## Search for the biaxial strain in the (0001) plane at which SiGe3O8 (R-3) reaches a target electronic permittivity

Which biaxial strain in the (0001) plane gives SiGe3O8 (R-3) an electronic permittivity of 5.02, within 0.02? This is determined with PBEsol in VASP. Calculations can be run at -2.4, -1.2, 0 and +1.2 % only.

The first run, at 0 %, gives 5.16. Too high. With one run the direction is unknown, so a second run is made at −1.2 %: 5.02. This is within the tolerance. The search is complete after two runs.